**Finding the shear strain between [110] and [001] that gives GaAs (zinc blende) a set band gap**

Search over shear strain between [110] and [001] for GaAs (zinc blende): the band gap should come to 0.254 eV within 0.010 eV. Calculations: LDA, SIESTA. The available settings are 0, +1.5, +3 and +4.5 %, and no runs can be made at other values.

The first run, at 0 %, gives 0.445 eV. First run at an extreme setting: the value is too high. All remaining settings lie on one side of it. Next is +1.5 %, with a result of 0.384 eV. The last two points put the target near +4.7 % on a straight line. Run at +4.5 %, the nearest available, gives 0.248 eV. This meets the target within the tolerance, and no further runs are needed.